# Worked example: finding the biaxial strain in the (100) plane at which TiWO4 (Cmmm) reaches a chosen density

Here is a search problem. For TiWO4 (Cmmm), at which biaxial strain in the (100) plane does the density come to 7.52 g/cm³ within 0.01 g/cm³? The runs use PBE in SIESTA. For this exercise, a calculation can be done at -1.5, -1, -0.5 and 0 %, but not in between or beyond these values.

Run one is at 0 % and yields 7.40 g/cm³.

So far the result is too low. Here it helps that stretching a crystal usually lowers its density. Following that, we move to -1 %, which gives 7.53 g/cm³.

We are within the tolerance now, and the search stops.